The question here is which thickness of a film with (110) faces brings the surface energy of CoSi2 (fluorite) to 1.979 J/m², within 0.002 J/m². We answer it with PBEsol calculations in GPAW 26.7.0. Results can be obtained for 3.8, 5.6, 7.5 and 9.4 Å and nothing in between.

The search opens at 9.4 Å, with a result of 1.986 J/m². The opening run sat at one end of the range of settings, and its value was too high. With only one direction left to explore, we move to 7.5 Å, which produces 1.980 J/m². That is close enough, and the search ends.